I look among 14 crystals of the Cu3Au type for one with a lattice parameter a of 4.221 Å, within 0.040 Å. Each candidate is calculated separately with PBEsol in VASP 6.6.1.

The following table gives the known mean atomic mass of every candidate.

| candidate | mean atomic mass (u) |
|---|---|
| Zr3Al | 75.16 |
| ErGa3 | 94.11 |
| Fe3Pd | 68.49 |
| Ta3Ni | 150.39 |
| Ta3Ge | 153.87 |
| CaLa3 | 114.20 |
| ZrIr3 | 166.97 |
| Fe3Ni | 56.56 |
| TiNi3 | 55.99 |
| MgGa3 | 58.37 |
| Hf3Cu | 149.75 |
| FeAg3 | 94.86 |
| AuHg3 | 199.69 |
| YTl3 | 175.51 |

For crystals of the Cu3Au type, a higher mean atomic mass has mostly gone with a larger lattice parameter a in earlier results, and this guides my choice.

I start with Fe3Ni. The calculation gives 3.483 Å. The result is below the target. I therefore choose Hf3Cu, with a higher mean atomic mass of 149.75 u, and get 4.207 Å. Hf3Cu meets the target with 4.207 Å, after two runs.